Using r2SCAN in VASP 6.6.1, we searched for the biaxial strain in the (0001) plane at which the volume per atom of Zr2Hf2C3N (R-3m) came to 12.662 Å³, within 0.020 Å³. The only settings at which runs could be carried out were -1, -0.5, 0, +0.5 and +1 %.

I started at 0 %, which gave 12.557 Å³. At this point the value was too low. From physics, stretching a crystal usually gives it more volume. Following this, +1 % was run next and gave 12.745 Å³. A linear estimate from the last two runs put the target at about +0.56 %. The closest setting available was +0.5 %, and the run there gave 12.649 Å³. This was close enough to 12.662 Å³: +0.5 % gave 12.649 Å³, and the search was finished after three runs.